# Search among crystals of space group P2 for a given band gap

Task: among 9 crystals of space group P2, find one with a band gap of 4.26 eV (tolerance 0.10 eV). Method: PBEsol, in VASP 6.6.1, one candidate per run.

For each candidate, the formation energy is already available from earlier calculations:

| candidate | formation energy (eV/atom) |
|---|---|
| Zr2Si3GeO12 | -2.8265 |
| In8As5P3 | -0.1952 |
| ZrHfTiSnO8 | -2.9844 |
| ZrTiV4Si12 | -0.5807 |
| Al8As5P3 | -0.4834 |
| WMoSi4 | -0.4803 |
| Ga8As5P3 | -0.3443 |
| ZrVMoSi6 | -0.5617 |
| YScNb2O8 | -3.2247 |

Trend for crystals of space group P2 from earlier results: higher formation energy, mostly smaller band gap. The candidates are chosen accordingly. Run 1, Ga8As5P3: 0.92 eV. The result falls short of the target. Next: Zr2Si3GeO12, whose formation energy is lower (-2.8265 eV/atom). Result: 4.26 eV. The target is 4.26 eV, and this crystal meets it. Total: two runs.